**Fermi velocity of HfTiN2 (P-6m2) as a function of strain along [1-100] under uniaxial stress**

The aim is to find the strain along [1-100] under uniaxial stress at which HfTiN2 (P-6m2) has a Fermi velocity of 4.01 ×10⁵ m/s within 0.01 ×10⁵ m/s, using PBE calculations in SIESTA. Runs are available only at -1, 0, +1 and +2 %.

We begin at -1 % and obtain 4.09 ×10⁵ m/s. A run at one limit of the range gave a value that is too high. The search can only move inward from there. Next comes 0 %, with a result of 4.06 ×10⁵ m/s. A linear estimate from the last two runs puts the target near +1.7 %. The closest setting available is +2 %, and it yields 3.98 ×10⁵ m/s. The last two results, joined by a straight line, point to about +1.3 %. We run the nearest available setting, +1 %, and obtain 4.02 ×10⁵ m/s. The value falls inside the tolerance, and the search ends here.